Which of 8 crystals of space group R-3m has an effective electron mass of 0.247 mₑ, within 0.010 mₑ? We calculate the effective electron mass for one candidate at a time, using PBEsol in VASP. We already have the band gap for each candidate from earlier calculations. Here they are.

| candidate | band gap (eV) |
|---|---|
| Y2Al3N5 | 0.52 |
| KLuS2 | 2.10 |
| Na3Li2F5 | 6.81 |
| RbLuS2 | 2.07 |
| Ca2NCl | 2.24 |
| Mg2TeSe | 0.46 |
| NaLuS2 | 2.08 |
| ZrGe5N8 | 0.83 |

Among crystals of space group R-3m, a larger band gap mostly goes with a larger effective electron mass. This is known from earlier results. It guided my choice.

The search begins with KLuS2. Its effective electron mass is 0.495 mₑ. The result is above the target. The next candidate should have a smaller band gap. We choose Y2Al3N5, at 0.52 eV. It gives 0.342 mₑ. The value is too high, so the next crystal needs a smaller band gap. We try Mg2TeSe (0.46 eV) and get 0.242 mₑ. This result is within the tolerance, so the search is over. This is the crystal we wanted.